Target: a minimum direct gap of 2.476 eV for GeO2 (rutile), to within 0.020 eV. Variable: pressure. Calculations: r2SCAN+rVV10, VASP. Calculations are available only at 0, 2, 4 and 8 GPa.

Run 1: 8 GPa, result 2.865 eV. Run 1 was placed at a boundary setting and returned a value above the target. All remaining candidates lie on one side of it. The next run, at 2 GPa, returned 2.565 eV. By a linear estimate from the two latest runs, the target lies at about 0.2 GPa. The run is made at 0 GPa, the nearest possible setting, and gives 2.467 eV. The deviation from the target 2.476 eV is within the tolerance, so the search stops here.

The following table lists all runs, ordered by time of execution.

| pressure (GPa) | minimum direct gap (eV) |
|---|---|
| 8 | 2.865 |
| 2 | 2.565 |
| 0 | 2.467 |